Matching a required band gap within a set of crystals that contain oxygen

The question is which of 13 crystals that contain oxygen has a band gap of 1.30 eV, within 0.10 eV. The band gap is calculated for one candidate at a time with PBE in GPAW 26.7.0.

The following table lists the previously calculated formation energy of each candidate.

| candidate | structure | formation energy (eV/atom) |
|---|---|---|
| HfZn2O4 | spinel | -2.110 |
| SrCaSn2O6 | Fm-3m | -2.114 |
| MgZn2Cd3O6 | Cm | -1.388 |
| NaTi2BiO6 | P4mm | -2.407 |
| Si2Sn2SO7 | Cm | -1.691 |
| BaCaTi2O6 | Pmm2 | -3.073 |
| MgCu2SiO4 | P-3m1 | -1.275 |
| HfZn4SnO8 | P2/m | -1.841 |
| Y2Ge2O7 | Fd-3m | -2.606 |
| Sr2ZrHfO6 | P4/mmm | -3.276 |
| CaFe4CuO8 | R3m | -1.324 |
| In2CdGeO6 | P-6m2 | -1.277 |
| YZnAsO | P4/nmm | -1.830 |

Since earlier results for crystals that contain oxygen show that a smaller band gap is mostly found together with a higher formation energy, the candidates were chosen accordingly.

The search begins with Si2Sn2SO7. Its band gap comes out as 0.84 eV. This is too low, so a crystal with a lower formation energy is taken next: HfZn4SnO8, with a formation energy of -1.841 eV/atom. It gives 1.56 eV. A straight line through the last two results puts the target at a formation energy of about -1.787 eV/atom. Of the remaining candidates, YZnAsO comes nearest (-1.830 eV/atom), and it gives 1.22 eV. With the target of 1.30 eV matched within tolerance, the search ends at this crystal after three runs.